**Which of the crystals that contain titanium has the wanted band gap**

Which of 11 crystals that contain titanium has a band gap of 4.261 eV, within 0.100 eV? We calculate the band gap for one candidate at a time with PBE in CP2K. r2SCAN was used for the relaxation that preceded these calculations. The mean atomic mass of every candidate is known in advance. It is listed below.

```
candidate   structure  mean atomic mass (u)
ZrTi2VO8           Cm                  30.5
ZrHfTi2Se8       C222                  83.1
HfTiSi2          R-3m                  70.6
TiSi3O8          Fmm2                  21.7
HfTiO4           P2_1                  48.4
HfTiV4H8          I-4                  31.3
NaLaHfTiO6      F-43m                  48.4
HfTi3O8          Immm                  37.5
ZrTiO4           R-3m                  33.8
TiNb4CN4          R3m                  48.8
TiRe3Te4S4        R3m                 103.8
```

Earlier results on crystals that contain titanium show mean atomic mass and band gap moving in opposite directions in most cases. So a higher mean atomic mass points to a smaller band gap.

We start with ZrTiO4, which gives 1.540 eV. The value is too low. Next comes TiSi3O8, whose mean atomic mass is lower, at 21.7 u. It gives 4.192 eV. This is the crystal we looked for.